# Biaxial strain in the plane normal to [001] needed for the target band gap of SrLi4P2 (R-3m)

At which biaxial strain in the plane normal to [001] does the band gap of SrLi4P2 (R-3m) come to 0.59 eV, within 0.02 eV? We answer this with PBEsol calculations in the unnamed code. At present, runs can be done only at -4.2, -1.72, 0 and +0.8 %.

Starting at 0 % gives 0.89 eV. This is too high, and one run does not show which way to go, so a second run follows at -1.72 %. It gives 0.78 eV. A linear estimate from the last two runs puts the target near -4.69 %. We run at -4.2 %, the closest available setting, and get 0.59 eV. That lies within tolerance of the target of 0.59 eV. The search ends after three runs.